We want the biaxial strain in the (001) plane that brings the mean nearest-neighbour distance of Ni3PdSi4 (Pm) to 2.3240 Å, give or take 0.0005 Å. Calculations with PET-OMat-S, run in UPET 0.3.1, are used to find it. For reference, the available settings are 0, +1, +2 and +3 %, and no others.

We begin at 0 %, which gives 2.3206 Å.

+1 % was chosen next because stretching a crystal usually moves its atoms apart and the last value was too low. It comes out at 2.3238 Å. Inside the tolerance, so no further runs are needed. Two runs in all.